# Finding the share of Ni replaced by Pd at which Fe2CoNi (Pmma) reaches a target volume per atom

We look for the share of Ni replaced by Pd that brings the volume per atom of Fe2CoNi (Pmma) to 12.25 Å³ (tolerance 0.04 Å³), using EAM in LAMMPS. Runs are possible only at 0, 25, 50 and 75 %.

The first try uses 50 % and yields 11.96 Å³.
The value is too low. To learn which way it moves, we run at 0 % as well and obtain 11.37 Å³.
A straight line through the last two results puts the target at roughly 75 %. At 75 %, the nearest setting available, the value is 12.23 Å³.
The result is close enough to the target of 12.25 Å³. The search stops here.